This search aimed to find, among 13 crystals that contain niobium, one whose effective electron mass came within 0.070 mₑ of 1.719 mₑ. Each candidate was calculated in turn with PBEsol using VASP. The minimum direct gap of each candidate was already known from earlier calculations and is listed below.

| candidate | minimum direct gap (eV) |
|---|---|
| YScTaNbO8 (P2) | 3.9 |
| BaNaTiNbO6 (F-43m) | 1.7 |
| NbFeSb (half-Heusler) | 1.2 |
| AgNbO3 (R-3) | 2.3 |
| ScNbS4 (I-4) | 2.1 |
| Li2NbPO6 (R3) | 3.4 |
| NbRuBi (half-Heusler) | 1.5 |
| Li2NbSbO6 (P4/m) | 2.3 |
| Li4ScNbN4 (P2/m) | 1.0 |
| Ca2Nb2O7 (C2/m) | 4.1 |
| NbPO5 (Pnma) | 2.4 |
| LiNbO2 (P6_3/mmc) | 1.7 |
| Li2MgNb2O7 (I4/mmm) | 2.0 |

Earlier results for crystals that contain niobium showed that those with a larger minimum direct gap mostly had a larger effective electron mass, and this guided the choice of candidates.

First, YScTaNbO8 was calculated, with a result of 2.135 mₑ. To bring the value down, the search moved to a smaller minimum direct gap: Li2NbPO6, with 3.4 eV, gave 1.732 mₑ. This crystal met the target within the tolerance, which concluded the search after two runs.